Selecting among selenium-doped crystals by their change in volume per atom

Among 10 selenium-doped crystals, we look for one with a change in volume per atom of 5.34 %, within 0.20 %, calculating the change in volume per atom with PBEsol in the unnamed plane-wave code for one candidate at a time. Each candidate's distance to the site's neighbours is already available from earlier calculations, and we list these values here.

\begin{tabular}{lrrr}
\hline
candidate & crystal structure & defect & mean distance to neighbours (Å) \\
\hline
ZnAg2SnS4 & I-42m & Se-doped, cell of 32 atoms & 2.56 \\
HfTi2CN2 & I4/mmm & Se-doped, cell of 30 atoms & 2.46 \\
AlIn5As6 & Cm & Se-doped, cell of 36 atoms & 2.69 \\
Pd4S & P-42\_1c & Se-doped, cell of 40 atoms & 2.46 \\
PdTe2 & CdI2 type & Se-doped, cell of 54 atoms & 2.59 \\
Si & Cmcm & Se-doped, cell of 36 atoms & 2.53 \\
Ga5As4P & Cm & Se-doped, cell of 50 atoms & 2.55 \\
BN & wurtzite & Se-doped, cell of 48 atoms & 1.98 \\
Si3N4 & P31c & Se-doped, cell of 28 atoms & 1.96 \\
GaTe & rock salt & Se-doped, cell of 32 atoms & 2.80 \\
\hline
\end{tabular}

Earlier results for selenium-doped crystals show that those with a larger distance to the site's neighbours mostly have a smaller change in volume per atom, and we use this to guide the choice among them.

For Se-doped ZnAg2SnS4, the first candidate, we obtain 0.88 %. The result falls short of the target, which points to a smaller distance to the site's neighbours. We therefore take Se-doped BN (1.98 Å) and obtain 5.27 %. This meets the target of 5.34 % within the tolerance, so the search ends with this crystal.